At which thickness of a film with (100) faces does the surface energy of Ti3Cr2N5 (C2/m) come to 2.003 J/m², give or take 0.001 J/m²? We answer this with PET-OMat-S runs in UPET. The available settings are limited to 4.2, 8.4, 12.6 and 16.7 Å, and the answer must be sought among these.

The first run, at 16.7 Å, gives 2.000 J/m². Since the first run already used an extreme setting and its value was too low, the search can only move one way. 8.4 Å is next and gives 2.022 J/m². 8.4 Å and 16.7 Å enclose the target. Trying 12.6 Å, which sits between them, gives 2.003 J/m². That matches 2.003 J/m² within the tolerance. Search finished.